Searching films that contain indium for a given ionisation energy

Among 11 films that contain indium, we look for one with an ionisation energy within 0.10 eV of 4.29 eV. Calculations with r2SCAN in the unnamed code are run for one candidate at a time. Before these calculations, the structures had been relaxed with PBEsol. We begin from earlier calculations, which give the following band gap for the candidates.

| candidate | crystal structure | film | band gap (eV) |
|---|---|---|---|
| InCuSe2(11-20) | R3m | 4.1 Å | 1.532 |
| AlGaIn2Sb4(11-20) | P3m1 | 11.2 Å | 1.128 |
| AlInSbP(11-20) | R3m | 10.5 Å | 0.542 |
| GaInO3(100) | – | 13 Å, In at the surface | 2.473 |
| Al3InAs4(010) | Cm | 6.1 Å | 1.224 |
| Sc3InN4(11-20) | R-3m | 6.4 Å | 1.233 |
| AlIn2SbP2(100) | Imm2 | 10.5 Å | 0.948 |
| Ga5InP6(010) | Cm | 11.7 Å | 1.297 |
| In4Te3O3(010) | Cm | 4.2 Å | 1.841 |
| AlGa2InO6(100) | – | 13 Å, Al at the surface | 2.649 |
| AlGaInAs3(110) | C222_1 | 5.5 Å | 0.197 |

Among films that contain indium, a larger band gap mostly goes with a higher ionisation energy, according to earlier results. We use this to choose the next candidate.

Our first choice is AlInSbP(11-20), and its ionisation energy is 4.89 eV.

The value exceeds the target, which points to a crystal with a smaller band gap. AlGaInAs3(110) has 0.197 eV, and its calculation gives 4.32 eV.

This is the crystal we were looking for, so the search ends here.